The aim here is to find the biaxial strain in the (001) plane that gives ZrNiSn (half-Heusler) an in-plane stress of 2.7 GPa, within 0.6 GPa. All runs use PBEsol, in GPAW 26.7.0. The available runs are limited to -2, -1, +1 and +2 %.

The first setting is -2 %. It gives -6.3 GPa.

The next run uses -1 % and gives -3.0 GPa. This choice follows from the last result, which was too low, and from the fact that more stretching needs more tensile stress.

A straight line through the last two points crosses the target at about +0.7 %. The run at +1 %, the nearest setting, gives 2.8 GPa.

That is within the tolerance, so no further run is needed.